# Matching a required ionisation energy within films that contain mercury

Which of 14 films that contain mercury has an ionisation energy of 5.29 eV, to within 0.03 eV? Each candidate is calculated in turn with PBEsol in VASP.

Previously calculated values of the mean nearest-neighbour distance are as follows for each candidate.

```
candidate         crystal structure   film  mean nearest-neighbour distance (Å)
Zn3Hg2SeS4(010)                Imm2  5.9 Å                               2.3575
Cd2Hg3Te4Se(100)               Imm2  6.8 Å                               2.7202
ZnHgSeS(11-20)                  R3m  4.0 Å                               2.3461
Mg3Zn2HgO6(100)                  C2  9.8 Å                               1.9493
ZnHgSe2(11-20)                  R3m  4.1 Å                               2.4301
ZnCd2Hg2S5(100)                Imm2  6.1 Å                               2.4313
Hg2TeSe(11-20)                  R3m  6.7 Å                               2.6593
Cd4HgSe4S(11-20)                R3m  6.4 Å                               2.5612
CdHg4S5(100)                   Imm2  4.2 Å                               2.4570
Cd2HgSeS2(11-20)               P3m1  8.4 Å                               2.5035
MgHg4Te5(100)                 I-4m2  6.9 Å                               2.7708
HgSe(110)               zinc blende  6.6 Å                               2.6104
Cd4HgS5(11-20)                  R3m  4.1 Å                               2.4488
MgHgTe2(11-20)                  R3m  9.2 Å                               2.7564
```

Earlier results for films that contain mercury show that those with a larger mean nearest-neighbour distance mostly have a lower ionisation energy, which guides the choice of candidate. The first calculation, for Hg2TeSe(11-20), gives an ionisation energy of 5.07 eV. Too low, so Cd2HgSeS2(11-20) is chosen next for its smaller mean nearest-neighbour distance of 2.5035 Å. Its result is 5.74 eV. A linear estimate from the last two results points to a mean nearest-neighbour distance of roughly 2.6081 Å. The closest remaining candidate is HgSe(110), at 2.6104 Å, which gives 5.27 eV. That matches the target of 5.29 eV, and the search stops after three runs.